Question: at which biaxial strain in the (110) plane does the density of KMgSb (P4/nmm) reach 3.649 g/cm³, within 0.010 g/cm³? Calculations with LDA in VASP answer it. The accessible settings are limited to -4.5, -3, -1.5 and 0 %.

At -1.5 % the first run gives 3.503 g/cm³. -3 % is chosen next, because the value is too low and stretching a crystal usually lowers its density. It gives 3.579 g/cm³. A straight line through the last two runs reaches the target at about -4.4 %. The nearest available setting is -4.5 %, which gives 3.655 g/cm³. The result is close enough to 3.649 g/cm³, and the search is complete after three runs.